The question here is the share of Ga replaced by Al at which GaN (wurtzite) attains a volume per atom of 11.4 Å³, within 0.1 Å³, and it is answered by calculations with PBE in Quantum ESPRESSO. Runs could be performed at 0, 33.3, 50, 83.3 and 100 % and at no other settings.

The search begins at 50 %, which gives 11.2 Å³. The value falls short of the target, and with only one run the direction is unknown. A second run at 83.3 % gives 10.8 Å³. By a linear estimate from the last two runs, the target lies at about 33 %. At 33.3 %, the nearest setting available, the value is 11.4 Å³. The result falls within the tolerance, which concluded the search.